This section determines, by PET-MAD-S 1.6 calculations in UPET, the biaxial strain in the (0001) plane that brings the mean nearest-neighbour distance of Si4Ge (R3m) to 2.3684 Å with a tolerance of 0.0010 Å. Runs may be carried out at -1.5, -0.75, 0, +0.75 and +1.5 %, and at no other settings.

The search begins at 0 %, where the value is 2.3624 Å. The value so far is too low. Since stretching a crystal usually moves its atoms apart, the next setting lies on the side this indicates, and +0.75 % gives 2.3678 Å. This is within tolerance of the target, so the search ends here.